In this exercise, we search 9 crystals that contain barium for one with a band gap of 2.547 eV, to within 0.100 eV. Each candidate is calculated separately with HSE06@PBE in GPAW. The atomic positions and cell shapes were relaxed with PBE first. The following table gives the known mean atomic mass for each candidate.

```
candidate,structure,mean atomic mass (u)
Cs2Ba2I3Cl3,Pmmm,103
Ba2NbInO6,Amm2,58
Ba2BiSbO6,Fm-3m,70
BaCaLuAsO6,P4_2/mmc,52
BaMgF4,Pmn2_1,40
Ba2Hf2S3O3,Fmmm,78
Ba2ZrPbO6,Fm-3m,67
BaZr2PbO6,Amm2,62
BaLi2SnSe4,I-42m,73
```

We pick candidates with one trend in mind. In earlier results for crystals that contain barium, a higher mean atomic mass mostly came with a smaller band gap. Our first run is for BaCaLuAsO6, which gives 4.875 eV. Too high. Next is Ba2Hf2S3O3, whose mean atomic mass is higher, at 78 u. Its result is 2.019 eV. A linear estimate gives a mean atomic mass of about 73 u for the target. The nearest remaining candidate is BaLi2SnSe4 (73 u), which gives 2.488 eV. We are within the tolerance now, so the search stops here with this crystal after three runs.